# Finding the strain along [001] under uniaxial stress that gives Si4Ge5Sn (I-4) the wanted uniaxial stress

This entry tracks the search for the strain along [001] under uniaxial stress that brings the uniaxial stress of Si4Ge5Sn (I-4) to −0.5 GPa, within 0.1 GPa, using PBEsol calculations in GPAW. We only have calculations at -1, -0.5, +0.5 and +1 %, so those are the settings to choose from.

We start at −1 %, which gives −1.0 GPa.

So far the result is too low. We know that more stretching needs more tensile stress, so the search moves to +0.5 %. That run gives 0.5 GPa.

From the last two runs, a linear estimate gives roughly −0.50 %. The next run is at −0.5 %, the nearest available, and gives −0.5 GPa.

That counts as a match for the target, and the search ends here after three runs.